The aim is to find the strain along [1-100] under uniaxial stress at which Ti (P6/mmm) has a Fermi velocity of 2.251 ×10⁵ m/s (tolerance 0.001 ×10⁵ m/s). Calculations were run with vdW-DF-cx in Quantum ESPRESSO. The calculations use structures previously relaxed with a different method, r2SCAN. The available settings are limited to -2.4, -1.2, 0, +1.2 and +2.4 %.

Starting at 0 %, the value obtained is 2.230 ×10⁵ m/s. The value is below the target. With only one point the direction is unclear, so +1.2 % is tried next, giving 2.143 ×10⁵ m/s. As the step went in the wrong direction, −1.2 % is tried instead, with a result of 2.251 ×10⁵ m/s. This is within the tolerance of the target, so the search ends here.